# Finding the share of Cd replaced by Zn at which CdTe (rock salt) reaches a given volume per atom

Using PBEsol in GPAW, we search for the share of Cd replaced by Zn at which the volume per atom of CdTe (rock salt) lies within 0.2 Å³ of 24.8 Å³. Runs are available only at 0, 25, 50, 75 and 100 %, and no intermediate settings may be used.

We begin at 100 % and obtain 22.5 Å³. With the first setting taken from one end of the range, the value it gives is too low, and so the search can only continue in one direction. Moving on to 50 %, we obtain 24.8 Å³. That is close enough to 24.8 Å³ to meet the tolerance, and the search is therefore finished.